The search covers 10 crystals of space group I4/mmm, of which one with a density of states near the Fermi level of 0.28 states/eV per atom, to within 0.01 states/eV per atom, is required. Each candidate is calculated individually with PBEsol in ABINIT. Previous calculations supply the following values of the volume per atom for the candidates.

```
candidate  volume per atom (Å³)
MoSi2                      13.3
ZrTi2C3                    11.0
AuSn2                      23.0
Ti2In                      18.1
CuSn2                      20.9
AgSn2                      22.9
TaW2                       16.3
ZrH2                        8.9
MnAu2                      16.1
HfTa3C4                    11.2
```

In earlier results for crystals of space group I4/mmm, the volume per atom and the density of states near the Fermi level mostly rise together, those with a larger volume per atom having a higher density of states near the Fermi level. This serves as a guide to the choice.

For Ti2In, the first candidate, the calculation yields 1.13 states/eV per atom. This result is too high, so a crystal with a smaller volume per atom is taken next: ZrTi2C3, with a volume per atom of 11.0 Å³. It gives 0.14 states/eV per atom. A straight line through the preceding two results meets the target at a volume per atom of approximately 12.0 Å³. The candidate closest to this is HfTa3C4, with 11.2 Å³, and it yields 0.28 states/eV per atom. Accordingly, this is the crystal that was looked for, and no further candidates need be examined.